Among 9 crystals of space group P3m1, one with a maximum zone-centre phonon frequency without LO shift of 653.35 cm⁻¹, within 20.00 cm⁻¹, was sought. Each candidate was calculated in turn with revPBE in SIESTA. Values of the bulk modulus were available from earlier calculations for all candidates. They are collected in the table below.

| candidate | bulk modulus (GPa) |
|---|---|
| GaInSb2 | 36.8 |
| ZnSiN2 | 154.7 |
| MgSnP2 | 47.7 |
| WMoN2 | 274.9 |
| MgSnN2 | 103.5 |
| MgSnAs2 | 39.6 |
| Pb2SeS | 28.7 |
| YAlN2 | 127.8 |
| Al3As2P | 70.0 |

In earlier results for crystals of space group P3m1, those with a higher bulk modulus mostly also had a higher maximum zone-centre phonon frequency without LO shift, and this trend guided the search.

The search began with Pb2SeS, whose maximum zone-centre phonon frequency without LO shift came out as 189.05 cm⁻¹.

The value fell short of the target, so the search moved to a higher bulk modulus, taking ZnSiN2 (154.7 GPa). It gave 986.42 cm⁻¹.

The straight line through the two latest results met the target at a bulk modulus of about 102.1 GPa, and MgSnN2, at 103.5 GPa, was the nearest candidate left. It gave 626.66 cm⁻¹.

A straight line through the last two results put the target at a bulk modulus of about 107.3 GPa. Of the crystals left, YAlN2 came nearest (127.8 GPa), and it gave 689.45 cm⁻¹.

No crystal was found. Over four runs, the computed values, together with the search rule, narrowed the expected bulk modulus to the range from 103.5 GPa to 127.8 GPa. No untried candidate lay in this range. The closest computed value was 626.66 cm⁻¹, for MgSnN2.